The question is at which pressure the minimum direct gap of ZnSiN2 (R3m) reaches 2.281 eV, within 0.010 eV. Calculations with HSE06@PBE in GPAW 26.7.0 answer it. Each crystal structure was first relaxed with PBE+D3(BJ). The present values were calculated afterwards. The set of accessible settings is limited to 0, 3, 6 and 9 GPa.

A first run at 6 GPa gives 2.359 eV. This value is too high. One run does not show which way to go. A second run is therefore made at 9 GPa. It gives 2.441 eV. A linear estimate from the last two runs gives about 3.1 GPa. The closest setting available is 3 GPa. The run there gives 2.274 eV. The condition is fulfilled. No further runs are needed.